The task is to find the biaxial strain in the (001) plane at which La3Pt3Bi4 (I-43d) has a volume per atom of 26.06 Å³, within 0.04 Å³. Calculations with PET-OMAD-S in UPET 0.3.1 provide the answer. You can run the calculation only at -1, 0, +1 and +2 %.

A first calculation at 0 % gives 25.83 Å³. The current value is too low. From physics we know that stretching a crystal usually gives it more volume, so +2 % is the sensible next choice. It yields 26.33 Å³.

A linear estimate from the last two runs points to about +0.9 %. You take the closest setting, +1 %, and get 26.08 Å³. The run at +1 % gives 26.08 Å³, close enough to 26.06 Å³. You stop here after three runs.